We seek, among 10 crystals of three elements, a crystal with a band gap of 2.318 eV. A deviation of 0.100 eV is accepted. Each candidate is calculated separately with PBE, using ABINIT 10.8.3. A prior relaxation with PBEsol provided the crystal structures.

For every candidate, the mean atomic mass is already known. The table lists it.

```
candidate                  mean atomic mass (u)
LiInAg2 (Heusler)                          84.4
AlCuAg (P3m1)                              66.1
CaSnN2 (R-3m)                              46.7
In2AsP (Pmn2_1)                            83.9
SrZrO3 (cubic perovskite)                  45.4
ScBO3 (R-3c)                               20.8
GaAlN2 (P4/mmm)                            31.2
ZrTiSi2 (Pmmm)                             48.8
HgCdTe2 (I-42d)                           142.1
TiGeO4 (Cmmm)                              30.7
```

The choice is guided by a trend. For crystals of three elements, those with a higher mean atomic mass mostly show a smaller band gap.

We begin with In2AsP. The result is 0.166 eV. Too low. We move to a lower mean atomic mass and select TiGeO4, with 30.7 u. There the value is 1.312 eV. The value is too low. A lower mean atomic mass is called for, so ScBO3 comes next (20.8 u). The result is 4.356 eV. This search closes without a result after three runs. Its guiding rule and the values found so far point to a mean atomic mass above 20.8 u and below 30.7 u. No candidate left untried lies in that window. The best approach was 1.312 eV, for TiGeO4.